## Biaxial strain in the (001) plane as a control parameter for the in-plane stress of GaSb (zinc blende)

The question addressed here is at which biaxial strain in the (001) plane the in-plane stress of GaSb (zinc blende) reaches −1.06 GPa, within 0.20 GPa. It is answered by PBEsol calculations in Quantum ESPRESSO 7.5. The available runs are restricted to -2.4, -1.2, +1.2 and +2.4 %, and no intermediate settings can be computed.

Starting at +2.4 %, the calculation returns 1.83 GPa. The current value is too high. It is known that more stretching needs more tensile stress. The search therefore moves to +1.2 %, which yields 0.94 GPa. Linear estimation from the last two results places the target near −1.5 %. The closest setting available is −1.2 %, where the value is −1.04 GPa. With this result inside the tolerance, the search ends.